**A screen of crystals of space group P4/mmm for a given elastic constant C33**

Here we have 10 crystals of space group P4/mmm. We want one whose elastic constant C33 is 81.3 GPa, give or take 10.0 GPa. The runs use SevenNet-l3i5 in SevenNet, one candidate at a time. Earlier calculations give the mean nearest-neighbour distance of each candidate. The table below lists them.

| candidate | mean nearest-neighbour distance (Å) |
|---|---|
| CrMoN2 | 2.119 |
| AlNi2Cu | 2.494 |
| Al4Fe2CoRh | 2.495 |
| BaSrZr2O6 | 2.278 |
| CdPbF4 | 2.449 |
| Mg3Ag2P2Te | 2.804 |
| CoWSi4 | 2.403 |
| Sr2CaTa3O9 | 2.189 |
| SrCaSn2O6 | 2.208 |
| BaMg4Si3 | 2.784 |

Among crystals of space group P4/mmm, a larger mean nearest-neighbour distance mostly goes with a lower elastic constant C33. Earlier results show this. It guides our choice.

The search begins with CdPbF4, which gives 132.9 GPa. The result is too high. A crystal with a larger mean nearest-neighbour distance should help. We choose Al4Fe2CoRh, at 2.495 Å, and get 338.0 GPa. Against the rule of thumb, Al4Fe2CoRh takes us away from the target. The mean nearest-neighbour distance is not the only factor. The search continues. The next candidate is Mg3Ag2P2Te, selected for its larger mean nearest-neighbour distance of 2.804 Å, since the previous value was too high. Its result is 86.8 GPa. This crystal meets the target of 81.3 GPa. The search ends after three runs.